### Determination of the share of Al replaced by Zn required for a target distance to the site's neighbours in Al2Cu (CdI2 type)

The distance to the site's neighbours of Al2Cu (CdI2 type) was calculated with GPAW at the r2SCAN level for several values of the share of Al replaced by Zn, until a value of 2.725 Å was reached within 0.001 Å. Only the settings 0, 5.56, 12.5 and 25 % could be sampled in the calculations.

A first run at 12.5 % gave 2.743 Å.

The first result is above the target, so a second point at 0 % was calculated to find the direction of change. A value of 2.752 Å was obtained.

The last step went in the wrong direction, so 25 %, on the other side, was tried next. It gave 2.725 Å.

This is within the tolerance, and the search was therefore ended.